Which of these 11 crystals of space group R3c has a minimum optical phonon frequency of 229.3 cm⁻¹, within 6.0 cm⁻¹? To find out, I calculate the minimum optical phonon frequency for one candidate at a time with SevenNet-l3i5 in SevenNet 0.13.0.

Below, each candidate is listed with its mean atomic mass, which was known beforehand.

```
candidate  mean atomic mass (u)
HfNiO3                       57
ZrNiO3                       40
ScAlO3                       24
HfMnO3                       56
InFeO3                       44
ZrZnO3                       41
Au3AsSe3                    129
TiAlO3                       25
TiIrO3                       58
MnSnO3                       44
HfZnO3                       58
```

In earlier results for crystals of space group R3c, the ones with a higher mean atomic mass were mostly the ones whose minimum optical phonon frequency was lower, and that guided the order of the search. Starting with Au3AsSe3, the result was 27.5 cm⁻¹. The value is too low, so the next choice was ZrZnO3, whose mean atomic mass is lower at 41 u. It came out at 60.3 cm⁻¹. That is too low, so the next candidate has a lower mean atomic mass: ScAlO3, with 24 u. It gave 228.4 cm⁻¹. That matches the target of 229.3 cm⁻¹ within the tolerance, so this is the crystal I was looking for. It took three runs to find it.